The question here is at which biaxial strain in the (001) plane the strain normal to the plane of SiO2 (rutile) reaches -1.145 %, to within 0.100 %. We answer it with SevenNet-l3i5 calculations in SevenNet 0.13.0. Only a fixed set of settings is available for the runs, namely -2.4, -1.2, +1.2 and +2.4 %.

We begin at +1.2 % and obtain -0.625 %.

The result so far is too high. Since a crystal that is stretched in a plane usually gets thinner across it, the next setting should lie on the side that corrects this, so we ran +2.4 %, which gave -1.180 %. The value is within the tolerance, which completes the search after two runs.